At which share of Te replaced by Bi does the maximum gap near the Fermi level of BeTe (wurtzite) come to 0.8 eV, within 0.1 eV? We answer this with RPBE calculations in SIESTA. The settings we can compute are limited to 0, 5.56, 12.5 and 25 %.

At 12.5 %, the first run gives 2.1 eV.

The result is too high, and with just one run the direction is unclear. We therefore try 25 %, which gives 0.8 eV. That is within the tolerance, so the search stops here.